For AlInAsP (Pmm2), which pressure gives a lattice parameter a of 4.044 Å, within 0.001 Å? We answer this with calculations in Quantum ESPRESSO 7.5, using PBE+D3(BJ). The choice of settings is limited to 0, 0.5, 1 and 1.5 GPa, and no further values can be calculated.

We begin at 1.5 GPa, which gives 4.035 Å. As things stand the result is too low. We know that pressure usually shortens the lattice parameters, and this points towards 1 GPa. That setting gives 4.044 Å. That is close enough to the target to count, and the search ends here.